I want to know at what pressure the lattice parameter c of GaP (wurtzite) comes to 6.2323 Å, within 0.0020 Å, and I determine this from PBEsol+D4 calculations run in the unnamed plane-wave code. Runs are available only at 0, 0.5, 1, 1.5 and 2 GPa.

The first run, at 1.5 GPa, gives 6.2439 Å.

Status: the value is too high. From physics, pressure usually shortens the lattice parameters. I therefore ran 2 GPa next, which returned 6.2337 Å.

This value is acceptable, and I stopped the search.